Tuning the change in volume per atom of GaAs (zinc blende) by pressure

The question is at which pressure the change in volume per atom of GaAs (zinc blende) equals -9.239 %, to within 0.400 %. It is answered by GFN1-xTB calculations carried out in tblite 0.8.0. Runs are available only at the following settings: 2, 4, 6 and 8 GPa.

The first run is made at 6 GPa and gives -8.311 %.
This is above the target. One run does not show in which direction to move, so a second run is made at 2 GPa. It gives -3.402 %.
Direction wrong. Next run on the opposite side, at 8 GPa: -10.269 %.
Since the target of -9.239 % lies between the results for the adjacent settings 6 GPa and 8 GPa, and neither is within the tolerance, the search stops here. Best result: 6 GPa, with -8.311 %. The straight line joining both results crosses the target at roughly 6.9 GPa.